# Search among crystals of space group P1 for a set band gap

We search 9 crystals of space group P1 for a band gap of 0.4 eV, allowing 0.1 eV. The band gap of each candidate is computed separately with HSE06@PBE in GPAW 26.7.0. All crystals entered the calculations in structures previously relaxed with PBEsol.

The mean atomic masses of the candidates, known in advance, are:

```
candidate     mean atomic mass (u)
La3Y3TaNbS14                    64
ZnBe2Cd3Se6                     75
Li4C2S5O                        19
ZnBe2Cd3S6                      51
ZnBe2Cd3O6                      43
ZnBe2Cd3Te6                     99
Ga2CdSe4                        81
SiGeO4                          27
GeSnBi2Te5                     139
```

Among crystals of space group P1, a higher mean atomic mass has mostly gone with a smaller band gap in earlier results, and the search uses this as a guide. The first result, for SiGeO4, is 6.2 eV. Too high. The next choice is ZnBe2Cd3Te6, whose mean atomic mass of 99 u is higher, and its result is 2.2 eV. The straight line through the last two results reaches the target at a mean atomic mass of about 131 u. Next is GeSnBi2Te5, whose mean atomic mass of 139 u is nearest, and the result is 0.4 eV. This crystal falls within the tolerance and is therefore the match. The search took three runs.